We search 10 crystals of three elements for one with a Debye temperature of 385 K. A deviation of up to 10 K is accepted. Each candidate is calculated in turn with MACE-MPA-0 in MACE. For each candidate, earlier calculations provide the mean nearest-neighbour distance. The table collects these values.

```
candidate         mean nearest-neighbour distance (Å)
ZrHfN (Pmn2_1)                                   2.25
TiSiO4 (P-3m1)                                   1.70
Ta5V3N8 (Fmm2)                                   2.15
In3As2P (Imm2)                                   2.61
Hf3As2S3 (P-62m)                                 2.58
CuAg2Sn (I-4m2)                                  2.91
ZnFe2B2 (Cmmm)                                   2.01
HfGeO4 (F-43m)                                   1.78
ZrGeO3 (Pnma)                                    2.08
CdHg2S3 (P3m1)                                   2.59
```

Earlier results for crystals of three elements show a pattern. Those with a larger mean nearest-neighbour distance mostly have a lower Debye temperature. This guides our choice among them.

First, CuAg2Sn is calculated. Its Debye temperature is 156 K.

The value lies below the target. So the next candidate should have a smaller mean nearest-neighbour distance. We take ZrHfN, whose mean nearest-neighbour distance is 2.25 Å. The result is 389 K.

This is within the tolerance of the target. This crystal is the one we were looking for.